The question is which of 13 crystals that contain sulfur has a band gap of 3.29 eV, within 0.10 eV. The band gap is calculated with LDA in VASP 6.6.1, one candidate at a time. Atomic positions and cells were taken from a prior relaxation with HSE06+D3.

What is known beforehand is the mean atomic mass of each candidate, as given below.

\begin{tabular}{lrr}
\hline
candidate & structure & mean atomic mass (u) \\
\hline
H2C4SN & P2\_1/c & 12 \\
Bi2Sb2Te3S3 & Pm & 114 \\
Au2C2SN2O & Pm & 62 \\
H4CSN2 & Pnma & 10 \\
H4CSN2 & P2\_1/c & 10 \\
Sn4TeS7 & P3m1 & 69 \\
Y2Bi2Te3S3 & Pm & 107 \\
Al2Bi2Te3S3 & Pm & 95 \\
H4CSN2 & Pmc2\_1 & 10 \\
H5C5SN3 & P-1 & 10 \\
H5C9SClO & P-1 & 12 \\
H15C14SO & P-1 & 7 \\
H2C10SO2F4 & P-1 & 14 \\
\hline
\end{tabular}

The choice is guided by earlier results for crystals that contain sulfur, in which the band gap mostly falls as the mean atomic mass rises. The first candidate is H2C4SN, with a calculated band gap of 2.90 eV. Since the result lies below the target, the next candidate should have a lower mean atomic mass. The crystal H4CSN2 (Pnma), with 10 u, gives 3.23 eV. With this the result falls inside the tolerance, which identifies the crystal that was looked for.